### PdPt3Si4 (Pm): biaxial strain in the (001) plane required for a target mean nearest-neighbour distance

For PdPt3Si4 (Pm), the aim is a mean nearest-neighbour distance of 2.4400 Å, within 0.0006 Å, by adjusting the biaxial strain in the (001) plane. Each run is calculated with PBE in VASP 6.6.1. Runs could be performed at -2.4, -1.6, -0.8 and 0 % and at no other settings.

The first run, at 0 %, gives 2.4418 Å. Since stretching a crystal usually moves its atoms apart and the present value is too high, -1.6 % is the natural next setting. It yields 2.4354 Å.

Drawn through the last two runs, a straight line meets the target at about -0.45 %. The next run is at -0.8 %, the nearest setting, and gives 2.4388 Å. Between the neighbouring settings -0.8 % and 0 % the value passes through the target of 2.4400 Å, but neither result is within the tolerance. Of the two, -0.8 % comes closest, with 2.4388 Å. Interpolating linearly, the target would be reached near -0.48 %.